The task is to find the pressure at which Pb6SeS5 (C2/m) has a mean nearest-neighbour distance of 2.8393 Å, to within 0.0050 Å. The mean nearest-neighbour distance is calculated with PBEsol in GPAW. Only the settings 0, 2, 4 and 8 GPa are available for the runs, so the answer has to be one of these.

At 0 GPa, the first calculation gives 2.9425 Å. The value so far is too high. Since pressure usually brings the atoms closer together, the next setting to try is 2 GPa, which gives 2.9122 Å.

From a straight line through the two latest points, the target should be near 6.8 GPa. At 8 GPa, the nearest possible setting, we get 2.8400 Å. This meets the target of 2.8393 Å within the tolerance, and the search ends.